Which of 12 crystals that contain silicon has a Debye temperature of 803.29 K, within 20.00 K? The Debye temperature is calculated with MACE-MPA-0 in MACE, one candidate at a time. For all candidates, the mean atomic mass is known in advance:

```
candidate           mean atomic mass (u)
CoNiSi2Ge2 (R3m)                    53.2
VSi3C4 (P3m1)                       22.9
AgSiBO4 (I-4)                       30.1
SiGe2SnO8 (P-1)                     35.0
Co3RhSi4 (R3)                       49.0
HfSiN2O (Cm)                        50.1
HfWSi4 (F222)                       79.1
Si3Ge3N8 (R-3m)                     29.6
Hf2Si2SO7 (Cm)                      46.4
Eu2Rh4Si3As (Amm2)                  87.5
Ni3IrSi2Ge2 (Pm)                    71.2
TiNiSi (P-62m)                      44.9
```

Earlier results for crystals that contain silicon show that those with a higher mean atomic mass mostly have a lower Debye temperature. This guides the choice of candidates. Starting with HfWSi4, the Debye temperature comes out at 476.71 K. The value falls short of the target, so the next candidate has a lower mean atomic mass. Hf2Si2SO7, at 46.4 u, gives 441.55 K. The result for Hf2Si2SO7 moved away from the target, against the rule of thumb, so the mean atomic mass is not all that matters. Since that is too low, VSi3C4, with a lower mean atomic mass of 22.9 u, is next. Result: 815.48 K. That is the crystal sought. Search complete after three runs.